Which of these 11 single layers reaches an ionisation energy of 6.98 eV? A miss of up to 0.10 eV is allowed. We compute the ionisation energy of one candidate after another, using PBE in PySCF. Below is the band gap for each candidate. These values come from earlier calculations.

```
candidate   band gap (eV)
Hf6TeSe10S          0.559
Bi2Te3              0.780
Hf3TeSe5            0.275
MnBiSbSe4           0.384
FeCl3               0.622
HfS2                1.383
VReS4               1.093
BiCl3               3.316
GaN                 2.136
CdSn2PbCl8          2.732
PtTe2               0.819
```

Among single layers, a larger band gap mostly goes with a higher ionisation energy. We use this to choose the next candidate.

Our first choice is Bi2Te3. The calculation gives 4.62 eV.

This is below the target. Next comes BiCl3, whose band gap is larger: 3.316 eV. It gives 7.96 eV.

A straight line through the last two results puts the target at a band gap of about 2.572 eV. Of the candidates left, CdSn2PbCl8 comes nearest, at 2.732 eV, and it gave 6.97 eV.

So this crystal is the one sought. We stop here.